This section reports on a search for the thickness of a film with (010) faces at which TaVO5 (P2_1/m) attains a surface energy of 0.53 J/m², with a tolerance of 0.01 J/m². All runs use PET-OMAD-S in UPET 0.3.1. Runs are possible at 3.7, 5.6, 7.4 and 9.3 Å and at no other settings.

The initial run was made at 7.4 Å and produced 0.57 J/m². The value exceeds the target, but from one run it cannot be told which way to go. A second calculation at 5.6 Å was carried out for this reason and yielded 0.56 J/m². The last step went in the right direction but not far enough, so the next run was made further on, at 3.7 Å. It gave 0.53 J/m². The result is within the tolerance, so no further runs are required.